The aim is to find the pressure that gives TaNbO5 (Pm) a change in volume per atom of -2.040 %, to within 0.100 %. We run calculations with r2SCAN in VASP 6.6.1 to find it. Only the following settings are possible for the runs: 1.5, 3, 4.5 and 6 GPa.

We start at 3 GPa. The result is -1.321 %.

This is above the target. We cannot yet tell which way to move. A second run at 4.5 GPa gives -1.980 %.

With 4.5 GPa we get -1.980 %, which meets the target. The search is finished after two runs.